# Matching a target band gap within a set of crystals of space group R32

Here we search among 12 crystals of space group R32 for a crystal with a band gap of 2.788 eV, give or take 0.200 eV. Each candidate is calculated separately with LDA in SIESTA. Before these calculations, the crystal structures had already been relaxed with a different method, PBEsol. To guide the search, we use the mean atomic mass, which is already known for every candidate and is listed in the following table.

| candidate | mean atomic mass (u) |
|---|---|
| ScGaO3 | 32.54 |
| SrNbAl2O6 | 33.05 |
| ScAlO3 | 23.99 |
| SrHfFe2O6 | 47.38 |
| SrZrAl2O6 | 32.88 |
| YScO3 | 36.37 |
| Zr3Nb3Hg2 | 119.20 |
| SrAl2SnO6 | 35.63 |
| InBiO3 | 74.36 |
| SrTiAl2O6 | 28.54 |
| AlGaO3 | 28.94 |
| ScInO3 | 41.55 |

For crystals of space group R32, earlier results suggest that a higher mean atomic mass usually goes together with a smaller band gap. This gives us a useful hint about which candidate to try next. Our first choice is ScAlO3. Its band gap turns out to be 4.297 eV. To bring the value down toward the target, we pick a crystal with a higher mean atomic mass, namely ScInO3 with 41.55 u. It yields 2.830 eV. Since this result falls within the tolerance, we have found the crystal that matches 2.788 eV, after two runs.